This search uses PBEsol in Quantum ESPRESSO 7.5 to calculate the electron affinity of 14 films with (010) faces, one at a time, until one comes to 3.774 eV within 0.040 eV. For every candidate, earlier calculations provide the band gap, listed below.

```
candidate        crystal structure             film  band gap (eV)
AlGa3As3P(010)                  Cm            4.0 Å          1.649
AlGa3As2P2(010)                 Cm            9.8 Å          0.769
TaNbO5(010)                     Cm            3.8 Å          2.775
Al3Sb2As(010)                 Imm2           12.7 Å          0.585
AlGa2AsP2(010)                  Cm            5.9 Å          0.282
MgZn2Se3(010)                 Imm2           12.2 Å          1.960
AlGa3SbAs3(010)                 Cm            8.2 Å          0.837
HfTiO4(010)                 P2_1/m            3.8 Å          4.165
Li2ZnGeO4(010)                C2/m            4.4 Å          1.688
Li5AlO4(010)                  Pmmn            9.6 Å          3.255
Ga2In2As3P(010)                 Cm            4.1 Å          1.616
Sb4Te5Se(010)                   Cm            4.2 Å          1.221
Si4GeSn(010)                  Imm2  6.0 Å, H-capped          0.993
AlGa2Sb3(010)                 Imm2           19.5 Å          0.471
```

Earlier results for films with (010) faces show that those with a larger band gap mostly have a smaller electron affinity, which helps guide the choice. We start with AlGa3As2P2(010). Its electron affinity comes out at 4.449 eV. Too high, so the next pick has a larger band gap. That is Li2ZnGeO4(010), at 1.688 eV, and it comes out at 3.801 eV. This is the crystal we were looking for, found after two runs.